# Which of the crystals of space group Pmn2_1 has the wanted transverse speed of sound

Among 8 crystals of space group Pmn2_1, we look for a transverse speed of sound of 3.803 km/s, within 0.060 km/s. Calculations with LDA in CP2K 2026.2 test the candidates one after another. The mean nearest-neighbour distance of every candidate is known from earlier calculations. Here they are.

```json
[
  {"candidate": "Cd2TeSe", "mean nearest-neighbour distance (Å)": 2.66},
  {"candidate": "Al2AsP", "mean nearest-neighbour distance (Å)": 2.37},
  {"candidate": "Ge7C", "mean nearest-neighbour distance (Å)": 2.20},
  {"candidate": "Cd2SeS", "mean nearest-neighbour distance (Å)": 2.54},
  {"candidate": "GaAlSb2", "mean nearest-neighbour distance (Å)": 2.63},
  {"candidate": "Al2SbAs", "mean nearest-neighbour distance (Å)": 2.49},
  {"candidate": "Cd2TeS", "mean nearest-neighbour distance (Å)": 2.58},
  {"candidate": "In2TeS", "mean nearest-neighbour distance (Å)": 2.61}
]
```

A rule from earlier results applies to crystals of space group Pmn2_1. Those with a larger mean nearest-neighbour distance mostly have a lower transverse speed of sound. So the mean nearest-neighbour distance guides the choice. We start with GaAlSb2. The result is 2.553 km/s. Below target, so the search turns to a smaller mean nearest-neighbour distance. Al2AsP has 2.37 Å and gives 3.827 km/s. This is close enough to 3.803 km/s. The answer is Al2AsP, with 3.827 km/s, after two runs.